This section finds the pressure at which the Poisson's ratio of SrS (rock salt) comes to 0.266, within 0.003, using calculations with PBEsol in Quantum ESPRESSO 7.5. Calculations are available only at 0, 2, 4, 6 and 8 GPa.

Starting at 8 GPa, the result is 0.288.

At the first setting, which lies at the edge of the range, the value was too high. The search continues on the only side left, with 6 GPa, and the result is 0.277.

A linear estimate from the two latest runs gives about 4.0 GPa. Running at 4 GPa, the closest available setting, yields 0.265.

That is close enough to the target of 0.266, and the search stops here.